### Screening crystals of four elements for a target Debye temperature

Which of 10 crystals of four elements has a Debye temperature of 690.7 K, within 10.0 K? We calculate the Debye temperature one candidate at a time with r2SCAN+rVV10 in VASP 6.6.1.

Known values of mean atomic mass for the candidates are as follows.

| candidate | structure | mean atomic mass (u) |
|---|---|---|
| Ba2ZrPbO6 | I4/m | 66.9 |
| BaGaO2F | P4/mmm | 51.6 |
| MgCdHgSe3 | P3m1 | 95.7 |
| Al2In2SbP3 | Pm | 62.3 |
| Sc2GaInN4 | Cmmm | 41.3 |
| Ba2NiMoO6 | Fm-3m | 52.5 |
| AlGaSbP | Pmm2 | 62.4 |
| AlGa2SbP2 | P3m1 | 58.4 |
| BaScO2F | P4/mmm | 46.7 |
| MgCdSeS | Pmm2 | 61.9 |

Prior data on crystals of four elements link a higher mean atomic mass with a lower Debye temperature in most cases. This relation directs the search.

We start with Ba2ZrPbO6, which gives 417.9 K.

Since the value lies below the target, we choose Sc2GaInN4, a crystal with a lower mean atomic mass (41.3 u). It returns 693.0 K.

This is the crystal sought, and the search ends after two runs.